# Mean nearest-neighbour distance across crystals of space group Cm: a screening study

One candidate at a time, the mean nearest-neighbour distance of 16 crystals of space group Cm is calculated with PBEsol in VASP 6.6.1 until one lies within 0.030 Å of 1.986 Å. The following table gives the mean atomic mass of each candidate, which is already known.

```json
[
  {"candidate": "Hf2Ta3C5", "mean atomic mass (u)": 96},
  {"candidate": "MgZn2CdO4", "mean atomic mass (u)": 41},
  {"candidate": "Al2Ga4AsP5", "mean atomic mass (u)": 47},
  {"candidate": "Ga2In4Sb2AsP3", "mean atomic mass (u)": 84},
  {"candidate": "SiSn2C3", "mean atomic mass (u)": 50},
  {"candidate": "CoNi3Pt2", "mean atomic mass (u)": 104},
  {"candidate": "GaIn4Sb4As", "mean atomic mass (u)": 109},
  {"candidate": "Mg3SeS2", "mean atomic mass (u)": 36},
  {"candidate": "MgZrAl4N6", "mean atomic mass (u)": 26},
  {"candidate": "Nb3WC2", "mean atomic mass (u)": 81},
  {"candidate": "BaSrBi2O6", "mean atomic mass (u)": 74},
  {"candidate": "Sc2Ge2Te4Se", "mean atomic mass (u)": 92},
  {"candidate": "Sc3Al4GaN8", "mean atomic mass (u)": 27},
  {"candidate": "Cs3Rb5O4", "mean atomic mass (u)": 74},
  {"candidate": "HfWO5", "mean atomic mass (u)": 63},
  {"candidate": "TaNbAs2P2", "mean atomic mass (u)": 81}
]
```

For crystals of space group Cm, earlier results point to a link: a higher mean atomic mass usually comes with a larger mean nearest-neighbour distance. The search uses this as a guide.

The search opens with Ga2In4Sb2AsP3, which gives 2.515 Å. Since the result is above the target, the next candidate has a lower mean atomic mass. The choice is MgZn2CdO4 (41 u), which gives 1.994 Å. That value lies close enough to 1.986 Å, and this crystal ends the search after two runs.